Which strain along [100] under uniaxial stress gives TaNb3P4 (C2) a mean nearest-neighbour distance of 2.513 Å, within 0.001 Å? We address this with PBEsol calculations in GPAW 26.7.0. Calculations are available only at -1.5, -1, -0.5 and 0 %.

At 0 %, the first calculation yields 2.515 Å. The result to date is too high. The next step follows from the fact that stretching a crystal usually moves its atoms apart. Setting −1 % gives 2.506 Å.

The target lies between the results at −1 % and 0 %, so the next run is at −0.5 %, between the two. It gives 2.513 Å. The search is complete after three runs, as this result lies within the tolerance.